A prescribed band gap for FeSb2S4 (Pnma) and the biaxial strain in the (001) plane required to reach it

It is asked at which biaxial strain in the (001) plane the band gap of FeSb2S4 (Pnma) reaches 2.453 eV, within 0.010 eV. The question is answered by calculations with PBE0 in VASP 6.6.1. The geometries had been obtained in advance by relaxation with r2SCAN. The settings open to calculation are restricted to -2.4, -1.2, 0, +1.2 and +2.4 %.

The starting point is 0 %, for which 2.319 eV is found.

Because the value is too low and the direction of the required change is not yet known, a second calculation is performed at -2.4 %. The result is 2.162 eV.

From a straight line through the two most recent results, the target is expected at about +2.0 %. At +2.4 %, the closest setting available, 2.452 eV is obtained.

The deviation from the target of 2.453 eV is within the tolerance, so the search stops here, after three runs in all.